**Screening crystals that contain cadmium by band gap**

Among 12 crystals that contain cadmium, we look for a band gap of 0.80 eV, within 0.05 eV. Calculations with PBE in GPAW 26.7.0 test the candidates one after another. Each crystal structure was first relaxed with PBEsol, then used in these calculations.

The mean atomic mass of each candidate is already known:

| candidate | structure | mean atomic mass (u) |
|---|---|---|
| Cd5SeS4 | Imm2 | 77 |
| Cs2CdPbCl6 | P4/mmm | 80 |
| CdZnS2 | P-4m2 | 60 |
| MgZnCdHgS4 | P3 | 66 |
| Ta3Cd2 | P4/mbm | 154 |
| CdPbSe2 | P3m1 | 119 |
| In2CdSe4 | I-42m | 94 |
| MgZnCd2Se4 | P3m1 | 79 |
| Mg2ZnCdO4 | C2/m | 36 |
| CdHgTeSe | Pmm2 | 130 |
| In8CdFe | C222 | 109 |
| CdSnPbTe3 | Cm | 137 |

A rule from earlier results applies to crystals that contain cadmium. Those with a higher mean atomic mass mostly have a smaller band gap. So the mean atomic mass guides the choice.

Candidate one is Cd5SeS4. Its calculated band gap is 0.95 eV. The value is above the target. Next is Cs2CdPbCl6, with a higher mean atomic mass of 80 u. It gives 1.10 eV. This goes against the rule of thumb. Cs2CdPbCl6 moved the result away from the target. Other factors matter besides mean atomic mass. The search continues. To bring the result down, the next candidate is In8CdFe, whose mean atomic mass of 109 u is higher. It gives 0.00 eV. By a straight line through the last two points, the target needs a mean atomic mass near 88 u. In2CdSe4 is closest, at 94 u, and gives 0.81 eV. The result matches 0.80 eV within the tolerance. The search among the crystals stops here.